**Strain along [010] under uniaxial stress needed for a given density of ZrS3 (P2_1/m)**

Which strain along [010] under uniaxial stress gives ZrS3 (P2_1/m) a density of 3.587 g/cm³, within 0.005 g/cm³? Runs with rVV10 in the unnamed plane-wave code are used to find it. Runs are available only at -3, -1.5, 0, +1.5 and +3 %.

The search starts at 0 %. The result is 3.634 g/cm³.

So far the result is too high. Because stretching a crystal usually lowers its density, the search moved to +3 %. That run gave 3.586 g/cm³.

The value 3.586 g/cm³ at +3 % lies within the tolerance. The target of 3.587 g/cm³ is reached.

By interpolation, the setting for exactly 3.587 g/cm³ is about +2.94 %.